## Target shear modulus among crystals of two elements

It is to be determined which of 8 crystals of two elements reaches a shear modulus of 107.36 GPa, with a tolerance of 6.00 GPa. The calculations are run one candidate at a time in DFTB+ 25.1, with non-SCC DFTB.

Values of mean nearest-neighbour distance, known for each candidate from previous calculations, are summarised in the following table.

```
candidate,structure,mean nearest-neighbour distance (Å)
SiC,P6_3mc,1.8973
SiO2,P3_121,1.5930
Si3N4,P6_3/m,1.7338
Si3N4,I-43d,1.7414
SiC,wurtzite,1.8978
SiO2,rutile,1.7543
SiO2,P3_221,1.5929
SiC,zinc blende,1.8984
```

Among crystals of two elements, a larger mean nearest-neighbour distance has mostly been found together with a higher shear modulus in earlier results. The choice of the next candidate was guided by this. First, SiC (zinc blende) is tried, giving 186.07 GPa. The result is above the target. SiO2 (rutile), whose mean nearest-neighbour distance is smaller (1.7543 Å), is calculated next, and 265.66 GPa is obtained. For SiO2 (rutile), the value moved away from the target, contrary to the rule of thumb. The mean nearest-neighbour distance is therefore not the only factor, and the search goes on. With the result above the target, SiO2 (P3_221) is calculated next, as its mean nearest-neighbour distance of 1.5929 Å is smaller. This yields 34.84 GPa. Since the value is too low, a larger mean nearest-neighbour distance is looked for. Si3N4 (P6_3/m) (1.7338 Å) is chosen and gives 106.28 GPa. Since the result lies within the tolerance of the target, the search among the crystals is ended here, after four runs.